The question: which of 8 films that contain germanium has a work function of 4.8 eV, within 0.1 eV? The work function is calculated with PBEsol in the unnamed plane-wave code, one candidate at a time. Previous calculations already give one property for each candidate. That property is the mean nearest-neighbour distance. The table shows it.

```
candidate       crystal structure                    film  mean nearest-neighbour distance (Å)
CoRuSiGe(100)                P2_1                   4.6 Å                               2.3469
TiCoGe(10-10)               P-62m                  21.1 Å                               2.4287
TaAlGe(0001)                    –  9 Å, Al at the surface                               2.6365
BaPdSiGe2(100)               I4mm                   4.5 Å                               2.6333
TiSiGe(110)                  Fdd2                   4.2 Å                               2.5268
Cu2GeTeS2(100)               Imm2                   5.9 Å                               2.2742
YPt2Ge2(110)               P4/nmm                   6.3 Å                               2.5709
Pt2SiGe(010)               P2_1/m                   3.6 Å                               2.4207
```

Earlier results for films that contain germanium show a trend. Those with a larger mean nearest-neighbour distance mostly have a smaller work function. We use this to guide the choice.

First candidate: Cu2GeTeS2(100), with a work function of 5.2 eV. We are above the target. We pick a crystal with a larger mean nearest-neighbour distance. That is Pt2SiGe(010), with 2.4207 Å, and it gives 4.8 eV. This is the crystal we were looking for. Its result matches the target, 4.8 eV.